GeAs2Te2S2 (Imm2): setting the density by pressure

The question is which pressure brings the density of GeAs2Te2S2 (Imm2) to 5.44 g/cm³, within 0.02 g/cm³. Calculations with r2SCAN in VASP 6.6.1 answer it. The available settings are 0, 1, 2, 3 and 4 GPa. No others can be run.

Run one is at 0 GPa. It gives 5.09 g/cm³. The value so far is too low. It is known that pressure raises the density. This points to 1 GPa. The run there gave 5.22 g/cm³. A straight line through the last two runs reaches the target near 2.7 GPa. The nearest available setting is 3 GPa. It gives 5.43 g/cm³. This is within the tolerance. The search ends.